We search among 12 crystals that contain scandium for a crystal with a band gap of 4.57 eV, within 0.10 eV. We calculate the band gap for one candidate at a time with WC in FLEUR MaX-R8.1. The geometries stem from an earlier relaxation at the PBEsol level. The candidates and their known mean atomic mass are as follows.

```
candidate	mean atomic mass (u)
YScAlN3 (P2/m)	33.8
ScNi2Si2 (I4/mmm)	43.7
Sc2AgRh (P4/mmm)	75.2
CuScO2 (R-3m)	35.1
Sc6InN7 (R-3m)	34.5
ScAl2GaO6 (R3)	26.5
YSc2InN4 (R-3m)	43.7
Na2ScInF6 (Fm-3m)	32.0
ScFe2 (cubic Laves)	52.2
ScInN2 (P-4m2)	46.9
ScAlIn2O6 (R3)	39.8
ScCo2 (cubic Laves)	54.3
```

The choice of candidates follows a trend seen in earlier results for crystals that contain scandium. In these, a higher mean atomic mass usually comes with a smaller band gap.

The search begins with YSc2InN4, which yields 0.66 eV. This is too low, so we turn to a crystal with a lower mean atomic mass: ScAl2GaO6, with a mean atomic mass of 26.5 u, gives 4.60 eV. The crystal thus meets the target of 4.57 eV, and no further candidate is needed.